For BaSe (rock salt), the task is to tune the thickness of a film with (001) faces until the electron affinity is 2.48 eV to within 0.02 eV. The calculations were done with PBEsol in GPAW. We can only run at 6.6, 9.9, 13.1 and 16.4 Å, which means the closest match among those is the best we can report.

Starting at 16.4 Å, the result is 2.54 eV.

That first value was too high, and because it came from the setting at the edge of the range, there's just one direction left to try. 9.9 Å came next and gave 2.45 eV.

The target lies between the results at 9.9 Å and 16.4 Å, so the next run is at 13.1 Å, in between. It gives 2.49 eV.

That sits within the tolerance of the target, so no further runs are needed. Total: three runs.